The task is to find which of 12 crystals of two elements has an elastic constant C44 of 145 GPa, within 5 GPa. The elastic constant C44 is calculated with PET-OMat-S in UPET, one candidate at a time. Previous calculations provide the mean nearest-neighbour distance for all candidates. They are shown in the table that follows.

<table>
<tr><th>candidate</th><th>structure</th><th>mean nearest-neighbour distance (Å)</th></tr>
<tr><td>FePd</td><td>R-3m</td><td>2.675</td></tr>
<tr><td>Fe3Pd</td><td>P-3m1</td><td>2.498</td></tr>
<tr><td>LuPd2</td><td>I4/mmm</td><td>2.886</td></tr>
<tr><td>CaSi2</td><td>P4_332</td><td>2.615</td></tr>
<tr><td>CoMo3</td><td>P4/mmm</td><td>2.671</td></tr>
<tr><td>GaN</td><td>zinc blende</td><td>1.969</td></tr>
<tr><td>HfRh3</td><td>Cu3Au type</td><td>2.785</td></tr>
<tr><td>Mn3Ga</td><td>Pm-3n</td><td>2.332</td></tr>
<tr><td>Ni2Mo</td><td>P6_3/mmc</td><td>2.450</td></tr>
<tr><td>TiMo3</td><td>Pm-3n</td><td>2.596</td></tr>
<tr><td>ScPt5</td><td>P6/mmm</td><td>2.722</td></tr>
<tr><td>Li7Mo</td><td>Fm-3m</td><td>2.940</td></tr>
</table>

For crystals of two elements, previous results indicate that the mean nearest-neighbour distance and the elastic constant C44 tend to move in opposite directions, those with a larger mean nearest-neighbour distance mostly having a lower elastic constant C44. We use this to pick candidates. For TiMo3, the first candidate, the calculation gives an elastic constant C44 of 66 GPa. This is too low, so the next candidate should have a smaller mean nearest-neighbour distance: Mn3Ga, with a mean nearest-neighbour distance of 2.332 Å. It gives 92 GPa. To bring the value up, we move to a smaller mean nearest-neighbour distance and take GaN, at 1.969 Å. The calculation gives 146 GPa. Its result lies within the tolerance of the target, so this is the crystal sought, found after three runs.